The goal is to find which of 12 crystals of space group P4/mmm has a volume per atom of 12.9 Å³, within 0.9 Å³. The volume per atom is calculated with PBE in VASP, one candidate at a time. For all candidates, the mean atomic mass is already available. The following table lists it.

```
candidate  mean atomic mass (u)
CsBe3Ag                   53.56
Te                       127.60
B3As                      26.84
Be3S2                     18.23
ScTiTe3                   95.12
ScIn3SbP                  90.36
Si3Ge2                    45.90
Ta3RhN4                   87.72
NdPbI4                   143.17
Al5Ni3Pt2                 70.11
InAs3                     84.90
C3N                       12.51
```

The choice of candidate follows earlier results. For crystals of space group P4/mmm, the mean atomic mass and the volume per atom mostly rise together. The first crystal to be calculated is ScIn3SbP. It gives 30.8 Å³. The value lies above the target. A crystal with a lower mean atomic mass is therefore next. This is Be3S2, at 18.23 u. The result is 12.6 Å³. The target of 12.9 Å³ is met within the tolerance. The search over crystals took two runs.